Dependence of the lattice parameter c of Na2Li2TeSe3 (P3m1) on pressure

The task is to locate the pressure for which the lattice parameter c of Na2Li2TeSe3 (P3m1) equals 10.7144 Å, with a tolerance of 0.0090 Å. All runs use PET-MAD-S 1.6 in UPET. Because the runs were restricted to 0, 0.5, 1 and 1.5 GPa, intermediate settings are not considered here.

A first calculation is made at 0 GPa and gives 10.8855 Å. Given that pressure usually shortens the lattice parameters, and that the present value is too high, the setting 1 GPa follows. Its result is 10.7628 Å. Drawing a straight line through the two most recent results puts the target near 1.39 GPa. The closest setting that can be used, 1.5 GPa, yields 10.7097 Å. Since the target of 10.7144 Å is met within the tolerance, the search stops here.